What we set out to find was the biaxial strain in the (100) plane that brought the strain normal to the plane of Mn2P2O7 (C2/m) to -0.781 % within 0.080 %, using LDA calculations in GPAW. Only the settings -1, -0.5, +0.5 and +1 % are admissible for the calculations.

We started at +0.5 % and got -0.408 %.
At this point the value was too high. We knew that a crystal that is stretched in a plane usually gets thinner across it, so we moved to +1 %, which gave -0.816 %.
That landed within the tolerance, which ended the search.